The goal is a mean nearest-neighbour distance of 1.969 Å for AlAgO2 (P6_3/mmc), within 0.001 Å. We look for the strain along [0001] under uniaxial stress that gives it. The runs use PBEsol in the unnamed plane-wave code. There are runs at 0, +1, +2 and +3 %. Those are the only settings we can use.

The search begins at +2 %, which gives 1.976 Å. The value came out too high. What we know is that stretching a crystal usually moves its atoms apart. So 0 % is the sensible next step. It gives 1.962 Å. The last two runs define a straight line. That line reaches the target around +1.0 %. So we go to +1 %, which gives 1.969 Å. This is close enough to 1.969 Å. We are done, after three runs.